At which pressure does the lattice parameter b of HfWMoN3 (Imm2) reach 3.8836 Å, within 0.0010 Å? We answer this with calculations using PBEsol in the unnamed plane-wave code. The calculations can be done only at 0, 2.5, 5 and 7.5 GPa.

A first run at 0 GPa gives 3.9134 Å. The last result was too high. The next step follows from the fact that pressure usually shortens the lattice parameters. We therefore try 5 GPa. The run gives 3.8929 Å. A straight line through the last two runs reaches the target at about 7.3 GPa. The nearest available setting is 7.5 GPa. It gives 3.8836 Å. This value is close enough to the target. No further runs are needed.